Using SIESTA with PBE, we searched for the biaxial strain in the (001) plane that brought the mean nearest-neighbour distance of Ta2NbWO8 (C2/m) to 2.023 Å, within a tolerance of 0.001 Å. Only the settings -2.4, -1.2, 0, +1.2 and +2.4 % were available for the calculations.

The starting point was 0 %, with a result of 2.019 Å. The result was too low, so the next setting was taken on the side indicated by the relation that stretching a crystal usually moves its atoms apart. +2.4 % was then calculated, giving 2.032 Å. Drawing a straight line through the last two points gave an estimate of about +0.7 %. The nearest available setting was +1.2 %, which gave 2.025 Å. No available setting met the target. The target of 2.023 Å lay between the results for 0 % and +1.2 %, which are neighbouring settings, but neither result fell within the tolerance. The closest was +1.2 %, with 2.025 Å. Linear interpolation between the two results placed the target at about +0.8 %.